The task: find one of 16 crystals of space group Amm2 whose formation energy is -1.8337 eV/atom, within 0.0900 eV/atom. We calculate candidates one by one with MACE-MPA-0 in MACE 0.3.16.

The table below shows the mean nearest-neighbour distance for each candidate, taken from earlier calculations.

| candidate | mean nearest-neighbour distance (Å) |
|---|---|
| Ge3Pb4C | 2.53 |
| MgCd2SnO4 | 2.08 |
| Li2NbSbO6 | 1.93 |
| AlGa3AsP3 | 2.39 |
| KInCu2O4 | 2.00 |
| ZrHfSi4 | 2.57 |
| Ti4V4CN7 | 2.06 |
| Ga3AlAs4 | 2.48 |
| Ti5NiPb2B | 2.47 |
| KLaZr2O6 | 2.20 |
| Ta3W2N5 | 2.19 |
| Zr2ZnNi2Ge | 2.60 |
| Ta3CN2 | 2.09 |
| Zr2InTlO6 | 2.08 |
| TaGe2BiO6 | 1.95 |
| TaV2CN2 | 2.13 |

For crystals of space group Amm2, earlier results link the two properties: when the mean nearest-neighbour distance is larger, the formation energy is mostly higher. We choose candidates with this in mind.

We start with Ge3Pb4C. The result is 0.5946 eV/atom.

Above the target. Next comes Li2NbSbO6, with a smaller mean nearest-neighbour distance of 1.93 Å. It gives -2.0769 eV/atom.

We draw a straight line through the last two points. It predicts the target near a mean nearest-neighbour distance of 1.98 Å. The closest remaining candidate is KInCu2O4 (2.00 Å). Its result is -0.9603 eV/atom.

A straight line through the two latest results points to a mean nearest-neighbour distance near 1.95 Å. The remaining candidate closest to this is TaGe2BiO6 (1.95 Å). The calculation yields -1.8189 eV/atom.

This crystal fits the target of -1.8337 eV/atom. We end the search here.